For PbS (rock salt), the share of S replaced by Te is varied until the transverse speed of sound comes to 2.001 km/s, within 0.010 km/s. The calculations use PBE in GPAW. The choice of setting is restricted to 0, 25, 50, 75 and 100 %.

Starting at 25 % gives 1.906 km/s.
This is under the target. A second point is needed to see which way to move, so the next run is at 0 %: 2.006 km/s.
This matches the target within tolerance. Two runs in total.
Exactly 2.001 km/s corresponds to roughly 1.2 %, interpolated between the runs.